**Search among crystals that contain molybdenum for a target density of states near the Fermi level**

This page records a search among 11 crystals that contain molybdenum for a density of states near the Fermi level of 0.9 states/eV per atom, within 0.1 states/eV per atom. Each candidate is calculated in turn with PBEsol in VASP. The mean nearest-neighbour distance of each candidate, known from earlier calculations, is listed in the table below.

```
candidate	mean nearest-neighbour distance (Å)
Mo2Si2CN (Cmmm)	1.97
TaWMoP3 (P3m1)	2.46
ZrTaMoSi6 (P2)	2.56
HfTaW2Mo2 (Imm2)	2.78
Al3NiPtMo (Amm2)	2.60
TiNbMo2 (C2/m)	2.70
Mo3Ge (P6_3/mmc)	2.70
MoB2 (P6_3/mmc)	1.94
CrWMoN3 (P3m1)	2.10
V2RuMo (Heusler)	2.60
Ir3Mo7 (P3m1)	2.73
```

Earlier results for crystals that contain molybdenum show that those with a larger mean nearest-neighbour distance mostly have a higher density of states near the Fermi level. This was used to guide the choice of candidates.

The search is started with TaWMoP3. Its density of states near the Fermi level is found to be 0.4 states/eV per atom. Since the value is too low, a larger mean nearest-neighbour distance is looked for. Ir3Mo7 (2.73 Å) is chosen and gives 0.9 states/eV per atom. The search is complete at this point. The crystal sought is this one, found after two runs.